Calculations with PBEsol in Quantum ESPRESSO 7.5 serve to establish the strain along [0001] under uniaxial stress at which MgGeN2 (R-3m) attains an elastic constant C44 of 137.56 GPa, within 1.00 GPa. The available runs are restricted to the settings -0.8, 0, +0.8 and +1.6 %.

A first calculation at 0 % gives 131.32 GPa.

As the value is too low and its dependence on the setting is not yet known, the next run is placed at +0.8 %. It gives 124.80 GPa.

The last two results, joined by a straight line, reach the target at roughly -0.77 %. At -0.8 %, the nearest available setting, the result is 137.86 GPa.

The result agrees with the target of 137.56 GPa within the tolerance, so no further run is needed.